We searched 10 crystals that contain silicon for a crystal whose density equals 4.018 g/cm³ to within 0.200 g/cm³, calculating one candidate at a time with PBEsol in VASP.

The mean atomic mass was already known for every candidate and is listed below.

```
candidate	mean atomic mass (u)
ZrTa3Si4 (Pm)	93
Li2BeSiO4 (Pc)	14
BaLi4MgSi2 (Pmm2)	31
SiGe6O8 (F-43m)	39
Mo2SiC (R-3m)	58
NiRuSi (half-Heusler)	63
HfSi2Ge2SnN8 (P1)	44
Co2RuSi3 (P4/mmm)	51
Hf2TiVSi8 (Cm)	57
Si4C (I-4m2)	25
```

Earlier results for crystals that contain silicon showed that those with a higher mean atomic mass mostly had a higher density. This guided the choice of candidates. For Si4C, the first crystal calculated, the result was 2.642 g/cm³. The next candidate, BaLi4MgSi2, was chosen for its higher mean atomic mass of 31 u, because the previous value was too low. It gave 2.492 g/cm³. The result for BaLi4MgSi2 moved away from the target, against the rule of thumb, so the mean atomic mass did not determine the outcome by itself. The search continued. Since the value fell short of the target, the next candidate had a higher mean atomic mass. This was HfSi2Ge2SnN8 (44 u), which gave 6.217 g/cm³. A straight line through the last two results placed the target at a mean atomic mass of about 36 u. Of the remaining candidates, SiGe6O8 came closest (39 u) and gave 4.138 g/cm³. This value agreed with the target of 4.018 g/cm³ within the tolerance, and the crystal was taken as the one sought.